I search for the biaxial strain in the (001) plane that gives Sn2SeS (Pmm2) a mean nearest-neighbour distance of 2.8719 Å, within 0.0020 Å. The runs use PBE in VASP. I can run the calculations at -2, -1, 0, +1 and +2 % and at no other settings.

I start at 0 % and get 2.8546 Å. At this point the result is too low, and stretching a crystal usually moves its atoms apart. That points to +2 %, and the run there gives 2.8732 Å. That is within the tolerance, and the search stops here. By interpolation between the runs, the value would be exactly 2.8719 Å at about +1.86 %.